### Share of S replaced by Se as a means to set the lattice parameter b of PtSnS4 (single layer)

This search seeks the share of S replaced by Se at which the lattice parameter b of PtSnS4 (single layer) equals 6.40 Å within 0.01 Å, computed with PBEsol in GPAW. Calculations are available only at 0, 25, 50, 75 and 100 %.

The run at 0 % returns 6.21 Å. The opening run at an extreme setting came out too low, which leaves settings on one side only. At 25 %, the value is 6.26 Å. Linear estimation puts the target at about 95 %. The nearest setting available is 100 %, giving 6.49 Å. A linear estimate from the last two runs points to about 71 %. We run the nearest setting, 75 %, and obtain 6.40 Å. This is within tolerance, and the search ends.